The aim is to find which of 13 crystals that contain tantalum has a mean nearest-neighbour distance of 1.940 Å within 0.030 Å. Calculations with rSCAN in GPAW treat the candidates one after the other. We list the known mean atomic mass of the candidates below.

```
candidate    structure  mean atomic mass (u)
Ba2TaRuO6       P4/mmm                    65
TaW          CsCl type                   182
TaMo         CsCl type                   138
TaW2Mo         Heusler                   161
TiTaAlW           P4mm                   110
TaNbAs2           Imm2                   106
LaTaO4           P-4m2                    64
TiTa         CsCl type                   114
LuTaO4           P-4m2                    70
LaScTa2O8          I-4                    56
Ta3Nb3As4C2      P-3m1                    95
TaAl            P4/mmm                   104
TaP            WC type                   106
```

In earlier results for crystals that contain tantalum, crystals with a higher mean atomic mass mostly show a larger mean nearest-neighbour distance. The search relies on this trend.

Ba2TaRuO6 comes first, with a calculated mean nearest-neighbour distance of 2.156 Å. The result lies above the target, which points to LaScTa2O8 with its lower mean atomic mass of 56 u. It yields 1.957 Å. This makes it the crystal sought, and the search stops here.